### Crystals of two elements: selection by volume per atom

The aim is to find, among 11 crystals of two elements, one with a volume per atom of 19.90 Å³ within 0.40 Å³. Candidates are calculated one at a time with revPBE+D4 in VASP. Each candidate's mean atomic mass is known beforehand and given in the table.

```
candidate    structure  mean atomic mass (u)
TaSe2        CdI2 type                112.96
CuI        zinc blende                 95.22
GaP        zinc blende                 50.35
SiC           wurtzite                 20.05
InP          rock salt                 72.90
WS           CsCl type                107.95
MnO2             P-3m1                 28.98
AlN        zinc blende                 20.49
GaN        zinc blende                 41.87
MgS          rock salt                 28.18
CeO2          fluorite                 57.37
```

Previous calculations on crystals of two elements show a tendency for the volume per atom to be larger when the mean atomic mass is higher, and this informs the selection.

The calculation for SiC, the first candidate, gives a volume per atom of 10.17 Å³.

The value lies below the target. The next candidate has a higher mean atomic mass: CuI, at 95.22 u, which gives 26.45 Å³.

Drawing a straight line through the two latest results gives a mean atomic mass of about 64.98 u. CeO2, with 57.37 u, is closest among those left and yields 13.35 Å³.

A straight line through the last two results puts the target at a mean atomic mass of about 76.29 u. Of the candidates left, InP comes nearest (72.90 u), and it gives 20.19 Å³.

This crystal is the one sought, and the search ends here.